I want to know at what biaxial strain in the (001) plane the mean nearest-neighbour distance of WMoSi4 (C2/m) comes to 2.6084 Å, within 0.0030 Å, and I determine this from PBEsol calculations run in CP2K. For this check, calculations are possible at -2, -1, 0, +1 and +2 % only, and I cannot add intermediate settings.

The first run, at 0 %, gives 2.5966 Å.

Status: the value is too low. From physics, stretching a crystal usually moves its atoms apart. I therefore ran +1 % next, which returned 2.6086 Å. That meets the target within tolerance. I ended the search after two runs.